Searching over the share of In replaced by Al for a wanted formation energy in GaIn3As3P (Pm)

The aim is to find the share of In replaced by Al at which GaIn3As3P (Pm) has a formation energy of −0.22 eV/atom, to within 0.01 eV/atom. The runs use PBEsol in VASP 6.6.1. Calculations can be done at 0, 33.3, 50, 83.3 and 100 % and at no other setting.

The search begins at 33.3 %, with a result of −0.28 eV/atom. That falls short of the target. A second run at 50 % should show the direction, and it gives −0.32 eV/atom. The linear estimate from the last two runs is about 8 %. The closest available setting is 0 %, and it gives −0.22 eV/atom. This meets the target, and we stop.